The density of Ni2Cu (I4/mmm) depends on the biaxial strain in the (001) plane. Using MACE-MPA-0 in MACE, we search for the setting that brings it to 8.77 g/cm³, within 0.01 g/cm³. The setup permits calculations at -1, 0, +1 and +2 %, and no other values can be chosen.

At +2 %, the calculation yields 8.75 g/cm³. Because the current value is too low and stretching a crystal usually lowers its density, the setting is moved accordingly. The run at 0 % gives 8.88 g/cm³. As the target lies between the values found at 0 % and +2 %, the next calculation uses +1 %. It gives 8.81 g/cm³. Since +1 % and +2 % are neighbouring settings whose results bracket the target of 8.77 g/cm³, and neither result is within the tolerance, no available setting satisfies the condition. The nearest result is 8.75 g/cm³, obtained with +2 %. By linear interpolation the target corresponds to about +1.7 %.

The runs described in this section are listed below in chronological order.

| strain (%) | density (g/cm³) |
|---|---|
| 2 | 8.75 |
| 0 | 8.88 |
| 1 | 8.81 |